**Picking a crystal from crystals that contain platinum to match a set mean nearest-neighbour distance**

I search 13 crystals that contain platinum for a mean nearest-neighbour distance of 2.529 Å, allowing 0.020 Å. One candidate at a time, I compute the mean nearest-neighbour distance with PBE in VASP 6.6.1.

Below is the mean atomic mass of every candidate, known before the search.

<table>
<tr><th>candidate</th><th>mean atomic mass (u)</th></tr>
<tr><td>CoNi6PtSi4 (Pm)</td><td>60</td></tr>
<tr><td>CoPtSi2 (Pmm2)</td><td>78</td></tr>
<tr><td>PdPtSiGe (P2_1/m)</td><td>101</td></tr>
<tr><td>AuPt2 (CdI2 type)</td><td>196</td></tr>
<tr><td>TiPtP2Cl2 (P2/m)</td><td>63</td></tr>
<tr><td>PdPtGe2 (P2_1/c)</td><td>112</td></tr>
<tr><td>MnAlPt2 (Heusler)</td><td>118</td></tr>
<tr><td>AgPt (Pmmm)</td><td>151</td></tr>
<tr><td>FeCo2Pt (Heusler)</td><td>92</td></tr>
<tr><td>PtRhO4 (Pmmm)</td><td>60</td></tr>
<tr><td>Co3PtSi3Ge (R3)</td><td>66</td></tr>
<tr><td>Sc2PdPt (Heusler)</td><td>98</td></tr>
<tr><td>Al2PtIr (P4/mmm)</td><td>110</td></tr>
</table>

Among crystals that contain platinum, a higher mean atomic mass has mostly gone with a larger mean nearest-neighbour distance in earlier results, and this guides my choice.

I begin with TiPtP2Cl2 and get a mean nearest-neighbour distance of 2.317 Å. Too low. I move to a higher mean atomic mass and choose Sc2PdPt (98 u), which gives 2.864 Å. The straight line through the last two results crosses the target at a mean atomic mass of about 77 u. I therefore calculate CoPtSi2 (78 u), which gives 2.355 Å. A straight line through the last two results puts the target at a mean atomic mass of about 85 u. Of the crystals left, FeCo2Pt comes nearest (92 u), and it gives 2.543 Å. This crystal is the answer, and I need no further candidates.